For NaLaTi2O6 (P4/mmm), we are looking for the biaxial strain in the (100) plane that gives a strain normal to the plane of -0.49 % within 0.10 %. Each run is a PET-OMAD-S calculation in UPET. We can carry out the calculations at -2, -1, +1 and +2 %, and at no other settings.

Starting from +2 %, we get -0.98 %. So far the result is too low. Since a crystal that is stretched in a plane usually gets thinner across it, we moved to +1 % next, and that gave -0.48 %. This is close enough to the target of -0.49 %, and we stop after two runs. Between the runs, the value would hit exactly -0.49 % at roughly +1.02 %, going by interpolation.